To establish the strain along [001] under uniaxial stress that gives SrCu2O3 (Cmmm) a volume per atom of 12.933 Å³, within 0.030 Å³, a series of PBEsol calculations is run in VASP 6.6.1. Calculations are available only at -3, -1.5, 0, +1.5 and +3 %.

A first calculation at 0 % yields 13.079 Å³. So far the result is too high. It is known that stretching a crystal usually gives it more volume. The search therefore moves to -1.5 %, and the result there is 12.917 Å³.

The value is thus close enough to the target of 12.933 Å³, and the search concludes. Interpolated between the calculated points, exactly 12.933 Å³ would be attained at about -1.35 %.